The task is to find an effective hole mass of 3.145 mₑ, within 0.030 mₑ, among 15 crystals of space group R3m. Candidates are calculated one at a time using PBEsol in VASP.

Earlier calculations already provide the band gap for every candidate, listed here.

```
candidate    band gap (eV)
MgCd4Te5             0.859
Al5Sb4As             0.392
Zn2Cd5S7             1.099
YAlB2N4              1.530
Zr2NiPtSn2           0.685
Cs2SnBr3Cl3          1.763
LaInTeSe             0.514
Tl3SbO3              1.149
ScGaO3               2.060
NaBiPI               1.050
VCu3Se3S             0.812
HfSiSn2O8            2.837
MgCdTe2              1.276
Al4In3As4P3          0.800
MgMnS2               0.460
```

Candidates are chosen using a trend seen in earlier results for crystals of space group R3m. Those with a larger band gap mostly show a larger effective hole mass.

The first candidate is Tl3SbO3, and its effective hole mass comes out as 0.838 mₑ. Too low. The next choice is HfSiSn2O8, whose band gap of 2.837 eV is larger, and its result is 3.163 mₑ. The result is close enough to 3.145 mₑ, and this crystal completes the search.